Target: a volume per atom of 12.106 Å³, within 0.200 Å³, for MgF2 (rutile). Setting varied: share of Mg replaced by Ca. Method: PBE in Quantum ESPRESSO 7.5. The accessible settings are limited to 0, 25, 50, 75 and 100 %.

At 100 %, the first run yields 16.374 Å³. An extreme setting was tried first and returned a value above the target. The search continues on the one side left, with 50 %, which gives 13.815 Å³. A straight line through the two latest results meets the target near 17 %, so the next run uses 25 % and gives 12.598 Å³. The last step went the right way but not far enough. The next run, further on at 0 %, gives 11.376 Å³. No available setting reaches 12.106 Å³ within tolerance. The target lies between the results for 0 % and 25 %, and 25 % is the closer, at 12.598 Å³. A linear estimate places the target at about 15 %.